### Finding a crystal with a chosen defect formation energy among point defects in crystals that contain rhodium

We search 15 point defects in crystals that contain rhodium for a defect formation energy of 2.7 eV, allowing 0.1 eV either way. One candidate at a time, the defect formation energy is calculated with SevenNet-0 in SevenNet. Earlier calculations provide the maximum shift of a host atom of every candidate, as listed here.

```
candidate  crystal structure                                                                     defect  max. shift of a host atom (Å)
CuRhO2                  R-3m        O vacancy, +3% biaxial strain in the (0001) plane, cell of 27 atoms                          0.416
NaRhO2                  R-3m                                               Na vacancy, cell of 27 atoms                          0.067
Al3NiRh2               P-3m1                                               Rh vacancy, cell of 35 atoms                          0.109
Al2Rh                 P4/mmm                                               Rh vacancy, cell of 23 atoms                          0.064
Y2ZnRh                P4/mmm                                               Rh vacancy, cell of 31 atoms                          0.106
RhIrO4                  Cmmm                                           N interstitial, cell of 25 atoms                          0.969
Rh3Si2                 P-3m1  He interstitial, −1% biaxial strain in the (0001) plane, cell of 31 atoms                          0.061
Al4CuRh                 I422                                               Cu vacancy, cell of 23 atoms                          0.113
RhRu3                  P-6m2                        Rh-on-Ru antisite (next to 12 Ru), cell of 36 atoms                          0.065
RhO2                P4_2/mnm                                               Rh vacancy, cell of 23 atoms                          0.125
Rh2O3                   R-3c                                           O interstitial, cell of 41 atoms                          0.685
CuRh2S4               spinel                                               Cu vacancy, cell of 27 atoms                          0.071
CoRh                    R-3m                                               Co vacancy, cell of 31 atoms                          0.022
ThGaRh                 P-62m                Ga-on-Rh antisite (next to 3 Ga and 6 Th), cell of 27 atoms                          0.087
MgZnRh4O8              F-43m                                        Mg-on-Rh antisite, cell of 28 atoms                          0.071
```

Earlier results show that, for point defects in crystals that contain rhodium, the defect formation energy is mostly higher where the maximum shift of a host atom is larger. This is the rule we use to pick candidates.

Our first calculation is for the N interstitial in RhIrO4, with a result of 3.5 eV. We are too high, which points to a crystal with a smaller maximum shift of a host atom. With 0.685 Å, the O interstitial in Rh2O3 fits, and it gives 3.1 eV. Joining the last two results with a straight line points to a maximum shift of a host atom of about 0.401 Å. Among the remaining crystals, the O vacancy in CuRhO2 is closest with 0.416 Å. It yields 2.7 eV. This is the crystal we were looking for.